Among 10 crystals of space group P3m1, the search looks for a volume per atom of 13.39 Å³, within 0.70 Å³. Each candidate receives its own calculation with SevenNet-0 in SevenNet.

Below, the table shows the mean atomic mass of each candidate, available beforehand.

| candidate | mean atomic mass (u) |
|---|---|
| Cd2AsBr | 95 |
| Mg6TeSe5 | 56 |
| Ga2BAs3 | 63 |
| NaCoCuS2 | 42 |
| Sc5BN6 | 27 |
| LaScO3 | 46 |
| AlInAsP | 62 |
| Zn3Cd3Te4Se2 | 100 |
| GaSb2As3 | 90 |
| Ti2SiPbO8 | 38 |

Among crystals of space group P3m1, a higher mean atomic mass mostly goes with a larger volume per atom, according to earlier results. The search uses this to choose candidates.

A calculation for NaCoCuS2, the first candidate, gives a volume per atom of 16.76 Å³. The result exceeds the target. The search moves to a lower mean atomic mass and takes Sc5BN6 (27 u), which gives 13.41 Å³. This crystal is the one the search looks for, so the search stops here.